For LiNbO3 (R-3), the task is to tune the share of Li replaced by Na until the volume per atom is 11.9 Å³, within 0.1 Å³. Each setting is calculated with PBE in VASP. Only the settings 0, 25, 50, 75 and 100 % are available for runs.

A first run at 75 % yields 12.8 Å³. Too high, and with one run we do not know in which direction to change the setting. The second run, at 25 %, gives 11.9 Å³. That result falls inside the tolerance, and the search ends after two runs.